Among 17 crystals of space group R3m, one with an elastic constant C33 of 115.9 GPa, within 9.0 GPa, was sought. Candidates were calculated one after another with SevenNet-l3i5 in SevenNet.

The volume per atom of each candidate was known from earlier calculations and is listed below.

```
candidate     volume per atom (Å³)
Al4Sb2AsP                   26.034
Co2NiIrSi8                  13.560
AlBSbAs                     21.151
Ga4Sb2AsP                   25.510
MgAlInO4                    11.540
MgIrP2                      20.656
CdPbSeS                     25.338
GaIn4As4P                   27.820
Si9Sn7                      26.766
Si3GeSn2C4                  14.646
ZrTi2Cr2N5                   9.769
TiAl3Ni3W                   13.443
Zn2Hg2TeSe2S                27.582
NiIrRu2Si8                  14.731
AlInCdO4                    12.726
CaZnO2                      15.131
Al2Ga3As4P                  23.055
```

Earlier results for crystals of space group R3m showed that those with a larger volume per atom mostly had a lower elastic constant C33. This trend guided the choice of candidates.

For AlInCdO4, the first candidate, the result was 276.7 GPa. The result lay above the target. The next candidate, Al2Ga3As4P, had a larger volume per atom (23.055 Å³) and gave 119.8 GPa. The match was found here, after two runs.